**Search for a prescribed lattice parameter a among crystals of space group F-43m**

The target is a lattice parameter a of 8.20 Å within 0.10 Å. Candidates are 13 crystals of space group F-43m, calculated successively with PW91 in SIESTA 5.4.2. Each candidate's mean atomic mass is available beforehand:

| candidate | mean atomic mass (u) |
|---|---|
| MgZnIn4O8 | 48.35 |
| MgZnAl4O8 | 23.26 |
| MgZnGa4O8 | 35.47 |
| ScZnAlPd | 60.93 |
| AlCoMo2 | 69.45 |
| NiCuPdSn | 86.84 |
| AlNiCuAg | 64.27 |
| AlNiCuAu | 86.55 |
| AlNiCuPt | 86.08 |
| InNiCuPd | 85.87 |
| LuZnAlPd | 93.44 |
| MgSc4ZnO8 | 28.39 |
| BaSrHfTiO6 | 54.73 |

The choice is guided by earlier results for crystals of space group F-43m: those with a higher mean atomic mass mostly have a smaller lattice parameter a. The first candidate, NiCuPdSn, gives 6.20 Å. This is too low, so a crystal with a lower mean atomic mass follows: MgZnIn4O8 (48.35 u), giving 9.09 Å. Joining the last two results by a straight line gives a mean atomic mass of about 60.20 u for the target. ScZnAlPd, with 60.93 u, is nearest and gives 6.38 Å. The linear estimate is a mean atomic mass of about 52.48 u. BaSrHfTiO6, whose mean atomic mass is 54.73 u, comes nearest and gives 8.16 Å. With this result, the crystal matching 8.20 Å is found.